Which of 14 crystals of space group Imm2 has a minimum optical phonon frequency of 120 cm⁻¹, within 3 cm⁻¹? The minimum optical phonon frequency is calculated with LDA in CP2K, one candidate at a time. Values of volume per atom, known from earlier calculations, are as follows for each candidate.

| candidate | volume per atom (Å³) |
|---|---|
| Si2Ge | 20.24 |
| Si2Ge2SnC | 18.35 |
| Si2Sn | 23.56 |
| Al3AsP2 | 20.74 |
| Si2Ge2PbC | 18.90 |
| GaIn2SbAs2 | 27.62 |
| Al3SbAs2 | 24.21 |
| In3AsP2 | 25.77 |
| Ga2InSbAs2 | 25.72 |
| ZnCd4Se2S3 | 24.26 |
| Al3PN2 | 12.74 |
| Al2InSbAs2 | 25.76 |
| Si5Sn | 21.44 |
| Cd2HgTe2S | 30.38 |

For crystals of space group Imm2, earlier results suggest that a larger volume per atom usually comes with a lower minimum optical phonon frequency, so the choice follows that trend.

The search begins with Si2Ge2PbC, and the result is 97 cm⁻¹.

The value is too low. Moving to a smaller volume per atom, we calculate Si2Ge2SnC, whose volume per atom is 18.35 Å³, and obtain 104 cm⁻¹.

A candidate with a smaller volume per atom should bring the value up. The next one is Al3PN2, whose volume per atom is 12.74 Å³, and it gives 188 cm⁻¹.

Taken together, the results so far and the rule that guided the search place the wanted crystal at a volume per atom between 12.74 Å³ and 18.35 Å³. None of the untried candidates falls in that range, so the search ends without a match. The closest result was that of Si2Ge2SnC, at 104 cm⁻¹.